This search looks for the thickness of a film with (110) faces that gives HfSiO4 (I4_1/amd) an electron affinity of 3.42 eV, with a tolerance of 0.03 eV. All runs use PBEsol in Quantum ESPRESSO. Runs are available only at 4.6, 7, 9.3 and 11.6 Å.

A first calculation at 7 Å yields 3.56 eV.
This is too high, and one run does not show which way to go. A second run at 11.6 Å gives 3.32 eV.
A setting between 7 Å and 11.6 Å, 9.3 Å, is tried next because the target lies there. It gives 3.40 eV.
This meets the target of 3.42 eV within the tolerance, and the search stops after three runs.